## Finding the biaxial strain in the (0001) plane that gives AlBP2 (P3m1) the wanted minimum direct gap

Goal: find the biaxial strain in the (0001) plane at which AlBP2 (P3m1) has a minimum direct gap of 0.73 eV, give or take 0.01 eV. Method: PBEsol in VASP 6.6.1. The settings we could run are -1, 0, +1 and +2 %. Nothing in between was computed.

First run at 0 %: 0.80 eV. Above target. To see which way to go, the next run is at -1 %, with 0.87 eV.

Drawing a straight line through the last two results puts the target near +1.0 %. I ran the nearest setting, +1 %, and got 0.73 eV. This one is inside the tolerance, and the search ends with three runs.